Which of the crystals that contain palladium has the wanted maximum lasting d-shell moment

To find which of 10 crystals that contain palladium had a maximum lasting d-shell moment of 1.70 μB (tolerance 0.07 μB), I calculated the maximum lasting d-shell moment candidate by candidate using w2dynamics with PBEsol+DMFT. The structures were not relaxed in these runs, as that had already been done with r2SCAN. The DMFT results are for the paramagnetic state at 600 K. The table below lists the maximum instantaneous d-shell moment of each candidate, taken from earlier calculations.

| candidate | max. instantaneous moment of a d shell (μB) |
|---|---|
| Ba6Pd5O15 (R32) | 1.75 |
| Ti2Pd (I4/mmm) | 1.66 |
| AlPd7 (Fm-3m) | 0.71 |
| Pd3Pt (Cu3Au type) | 0.74 |
| In3NiPd (P3m1) | 0.95 |
| Co3PdSi3Ge (R3) | 1.34 |
| CaPdS2O (Cmcm) | 0.96 |
| AuPd (P4/mmm) | 0.65 |
| FePd3 (Cu3Au type) | 3.12 |
| LiHfAlPd (F-43m) | 0.84 |

I relied on a trend seen in earlier results for crystals that contain palladium: a larger maximum instantaneous d-shell moment mostly came with a larger maximum lasting d-shell moment.

The search began with FePd3, for which I got 3.02 μB. Too high, so I moved to a smaller maximum instantaneous d-shell moment and tried Ti2Pd, whose maximum instantaneous d-shell moment is 1.66 μB. The result was 0.11 μB. The result fell short, so the next pick was Ba6Pd5O15, which has a larger maximum instantaneous d-shell moment (1.75 μB). That gave 1.66 μB. Since that was close enough to 1.70 μB, this crystal was the one sought.